At which strain along [010] under uniaxial stress does the uniaxial stress of AlGa6InP8 (Pm) reach 1.8 GPa, to within 0.2 GPa? Calculations with PBE in VASP can answer that. Runs are possible at -1.6, -0.8, +0.8 and +1.6 %, and at no other settings.

The search opens at -1.6 %, with a result of -2.0 GPa.

The result so far is too low, and physics points the way: more stretching needs more tensile stress. Moving accordingly to +0.8 % gives 1.0 GPa.

Drawing a straight line through the last two results points to roughly +1.44 %. The closest setting on offer, +1.6 %, yields 1.9 GPa.

This lands close enough to the target of 1.8 GPa, and the search stops there.